At which share of Si replaced by Sn does the band gap of SiSeS (P1) reach 3.071 eV, within 0.050 eV? Calculations with PBE0@PBE in GPAW 26.7.0 are used to answer this question. Before these calculations, the structures were relaxed with a different method, PBEsol. Within this study, a crystal can be computed at 0, 25, 50, 75 and 100 % only.

An initial run is made at 25 %, and it gives 3.347 eV. Because the value is above the target and its trend is not yet known, the next run is placed at 50 %. It gives 3.328 eV. The step helped but fell short, so the setting is pushed on to 100 %, giving 2.956 eV. A straight line through the previous two results meets the target at approximately 85 %. Running at the nearest available setting, 75 %, gives 3.224 eV. The search ended without a match. The target of 3.071 eV falls between the results for the adjacent settings 75 % and 100 %, but both miss it by more than the tolerance allows. The nearest result came from 100 %, with 2.956 eV. Interpolating linearly between the two suggests the target would be reached at about 89 %.

The following table summarises each of these runs in turn, from the first to the last.

```
share replaced (%)  band gap (eV)
25                          3.347
50                          3.328
100                         2.956
75                          3.224
```